I look for the strain along [001] under uniaxial stress at which the volume per atom of RbBr (rock salt) comes to 39.61 Å³, within 0.05 Å³, using PBE+D3(BJ) in Quantum ESPRESSO. I can give results for -3, -2, -1 and 0 % only, since these are the settings at which runs are possible.

I start at 0 %, which gives 40.29 Å³.
The last result was too high. Since stretching a crystal usually gives it more volume, the target lies toward −1 %, and that run gave 39.95 Å³.
A linear estimate from the last two runs puts the target near −2.0 %, so I run at −2 %, the closest available setting. It gives 39.62 Å³.
With this, the search is done. The result is within the tolerance, and it took three runs.